## Choosing the biaxial strain in the (0001) plane for a target minimum direct gap in Si3N4 (P6_3/m)

For Si3N4 (P6_3/m), we search for the biaxial strain in the (0001) plane that gives a minimum direct gap of 4.215 eV, with a tolerance of 0.020 eV. The calculations use PBE in GPAW 26.7.0. Before running these calculations, we relaxed all structures with PBEsol. The settings we are able to run are -2.4, -1.6, -0.8 and 0 %, and no others.

The first setting is 0 %, which gives 4.444 eV. The first run, at the outermost setting, gave a value that is too high. With that, the search can only move in one direction. Next comes -0.8 %, with a result of 4.368 eV. From the last two runs, a linear estimate puts the target at roughly -2.41 %. We run at -2.4 %, as close as we can get, and obtain 4.075 eV. The linear estimate from the last two runs is about -1.64 %. At -1.6 %, the nearest available setting, we get 4.226 eV. This is within the tolerance of the target, so the search stops here.